The task is to find the strain along [010] under uniaxial stress at which Ba2ZrTiO6 (P4/mmm) has a band gap of 2.20 eV, to within 0.01 eV. The band gap is calculated with PBEsol in the unnamed plane-wave code. We are restricted to runs at 0, +1, +2 and +3 %.

The search begins with a run at 0 %, which gives 2.29 eV. Next comes +2 %, which gives 2.20 eV. It is chosen because the first run, made at the extreme setting, gave a value that was too high, so only settings on the opposite side are left to try. The search is therefore complete after two runs, with the result within the tolerance.